We seek the shear strain between [110] and [001] at which Cu2O (Pn-3m) has a minimum optical phonon frequency of 59.88 cm⁻¹, to within 0.50 cm⁻¹, and we use SOGGA in VASP 6.6.1 to find it. The setting must come from the list 0, +1.5, +3 and +4.5 %, as these are the only values at which a run is possible.

The first run, at 0 %, gives 67.02 cm⁻¹. With the first run at the outermost setting and its value too high, all remaining settings lie on a single side. The calculation therefore continues with +3 %, which yields 61.26 cm⁻¹. The last step goes the right way but not far enough, so we move on to +4.5 %. It gives 58.63 cm⁻¹. Both +3 % and +4.5 %, two adjacent settings, miss the tolerance, although their results enclose the target 59.88 cm⁻¹. The best available choice is +4.5 %, with 58.63 cm⁻¹. Linear interpolation between the two results gives about +3.8 % as the point where the target lies.